The aim is to find a crystal among 9 point defects in crystals that contain oxygen whose change in volume per atom is 2.085 %, accurate to 0.100 %. Candidates are run one at a time with PBEsol in GPAW. From previous calculations, the distance to the site's neighbours of each candidate is as follows.

```
candidate  crystal structure                      defect  mean distance to neighbours (Å)
MnGeO3                   R-3  In-doped, cell of 40 atoms                           2.1406
Ba2SiO4                 Pnma   N-doped, cell of 28 atoms                           1.7257
SrSnO3                  Imma                    16.7% Cl                           2.6734
SiGeSn2O8               Immm                      25% Bi                           2.1488
MgSnO3                   R-3  In-doped, cell of 40 atoms                           2.1913
MgZn7O8                 P3m1                     12.5% N                           1.9947
WO3                   P2_1/c                     4.17% N                           1.9367
CdSnO3                   R32  Al-doped, cell of 30 atoms                           2.0188
MgZnGe2O6                 R3  Sb-doped, cell of 40 atoms                           2.0513
```

In earlier work on point defects in crystals that contain oxygen, the change in volume per atom has generally been larger where the distance to the site's neighbours is larger, so we pick candidates with that in mind.

We start with SiGeSn2O8 with 25% Bi, which gives 3.608 %. The result is too high. Choosing a smaller distance to the site's neighbours, we take Sb-doped MgZnGe2O6, whose distance to the site's neighbours is 2.0513 Å, and get 3.159 %. From a straight line through the last two results, the distance to the site's neighbours we want is about 1.8181 Å. The nearest remaining candidate is N-doped Ba2SiO4 (1.7257 Å), giving 0.628 %. The last two results, taken on a straight line, reach the target at a distance to the site's neighbours of approximately 1.9131 Å. The candidate closest to this value is WO3 with 4.17% N (1.9367 Å), for which the result is 2.026 %. This crystal is the one sought, which ends the search after four runs.